## Searching crystals of space group I4/m that contain oxygen for a target mean nearest-neighbour distance

Which of 9 crystals of space group I4/m that contain oxygen has a mean nearest-neighbour distance of 2.104 Å, within 0.005 Å? We calculate the mean nearest-neighbour distance for one candidate at a time, with PBEsol in VASP. For all candidates the mean atomic mass is known in advance. Here it is:

```
candidate,mean atomic mass (u)
MgMoPb2O6,63.06
Sr2ZrNbO6,45.54
ZrSnPb2O6,72.03
NbRuPb2O6,70.44
La2AlFeO6,45.66
Sr2HfNbO6,54.26
Sr2NiMoO6,42.59
TiSnPb2O6,67.70
Li4ReO4,30.89
```

Among crystals of space group I4/m that contain oxygen, a higher mean atomic mass mostly goes with a larger mean nearest-neighbour distance, as earlier results show. This guides our next pick. MgMoPb2O6 goes first. It gives 2.071 Å. The value falls short. We choose NbRuPb2O6, whose mean atomic mass of 70.44 u is higher. The calculation yields 2.124 Å. Fit a straight line to the last two results. The target sits at a mean atomic mass of about 67.66 u. TiSnPb2O6, with 67.70 u, is the best match left and yields 2.104 Å. This crystal fits the target of 2.104 Å. We end the search here.